To find a crystal with a density of states near the Fermi level of 0.279 states/eV per atom (tolerance 0.020 states/eV per atom) among 12 crystals of space group P4/mmm, we calculated candidates individually with r2SCAN+rVV10 in VASP. Prior to these calculations, all structures were relaxed with r2SCAN. For every candidate, the mean atomic mass is available beforehand, as listed below.

```json
[
  {"candidate": "Sr2NbBiO6", "mean atomic mass (u)": 57.31},
  {"candidate": "ScBi2S4I", "mean atomic mass (u)": 89.76},
  {"candidate": "CsCu4Se3", "mean atomic mass (u)": 78.00},
  {"candidate": "ZrTaC2", "mean atomic mass (u)": 74.05},
  {"candidate": "GaPt6As", "mean atomic mass (u)": 164.39},
  {"candidate": "La2MgInAg4", "mean atomic mass (u)": 106.05},
  {"candidate": "Nb2CN", "mean atomic mass (u)": 52.96},
  {"candidate": "LaTiSeO2", "mean atomic mass (u)": 59.55},
  {"candidate": "Al2CuRh", "mean atomic mass (u)": 55.10},
  {"candidate": "TiPdSi2", "mean atomic mass (u)": 52.61},
  {"candidate": "ZrTaGe2", "mean atomic mass (u)": 104.36},
  {"candidate": "GaPt6Pb", "mean atomic mass (u)": 180.93}
]
```

Guided by earlier results for crystals of space group P4/mmm, candidates were chosen on the basis that a higher mean atomic mass mostly goes with a higher density of states near the Fermi level among them.

With GaPt6As as the first candidate, the density of states near the Fermi level is 0.653 states/eV per atom.

With the value above the target, we turned to ZrTaC2, whose mean atomic mass is lower at 74.05 u, giving 0.268 states/eV per atom.

With this result within the tolerance, the crystal meets the target of 0.279 states/eV per atom, and no further candidates were examined.